The aim is a minimum direct gap of 6.30 eV (tolerance 0.03 eV) for MgO (rock salt), to be reached by adjusting the biaxial strain in the (001) plane. All runs are carried out with GPAW at the HSE06@PBE level. The crystal structures were relaxed beforehand with PBEsol. No settings other than 0, +0.8, +1.6 and +2.4 % are available for runs.

The search is begun at 0 %, where 6.52 eV is found. The first run was made at an extreme of the available settings, and the value obtained was too high. Only the settings on one side therefore remain, and +0.8 % is taken next. It gives 6.38 eV.

On a straight line through the last two results the target lies near +1.26 %. This is approximated by +1.6 %, which gives 6.25 eV. The search ends without a suitable setting. The neighbouring settings +0.8 % and +1.6 % give results on either side of the target, 6.30 eV, and both lie outside the tolerance. The nearest result, 6.25 eV, belongs to +1.6 %. Linear interpolation places the target at about +1.29 %.

The calculations referred to above are collected in the table that follows, listed in sequence.

| strain (%) | minimum direct gap (eV) |
|---|---|
| 0 | 6.52 |
| 0.8 | 6.38 |
| 1.6 | 6.25 |